The question was which of 10 chlorine-doped crystals had a substitution energy of 2.160 eV, within 0.100 eV. The substitution energy was calculated for one candidate at a time with PBEsol in VASP. Below, each candidate is listed with its change in volume per atom, taken from earlier calculations.

| candidate | crystal structure | defect | change in volume (%) |
|---|---|---|---|
| Zr2CS | P6_3/mmc | Cl-doped, cell of 32 atoms | 2.2 |
| Ca4Te3Se | Pm-3m | Cl-doped, cell of 32 atoms | −0.3 |
| IrO2 | P4_2/mnm | Cl-doped, cell of 24 atoms | 3.6 |
| PtTeS | P3m1 | Cl-doped, cell of 27 atoms | −0.1 |
| ScTaO4 | I-4m2 | Cl-doped, cell of 30 atoms | 2.8 |
| Al2CuS2O2 | Imma | Cl-doped, cell of 28 atoms | 0.0 |
| In2CdSe4 | P-42m | Cl-doped, cell of 28 atoms | 1.5 |
| MoB2 | P6/mmm | Cl-doped, cell of 24 atoms | 9.5 |
| CoSbS | P2_13 | Cl-doped, cell of 24 atoms | 1.1 |
| TaNbV2O10 | P4 | Cl-doped, cell of 28 atoms | 6.9 |

For chlorine-doped crystals, earlier results indicated that the substitution energy was mostly higher where the change in volume per atom was larger. This rule guided the search.

The calculation for Cl-doped IrO2, the starting candidate, gave 2.883 eV. To bring the value down, Cl-doped Zr2CS was calculated next, its change in volume per atom being 2.2 % and thus smaller. The result was 2.161 eV. This was the crystal sought, and the search ended after two runs.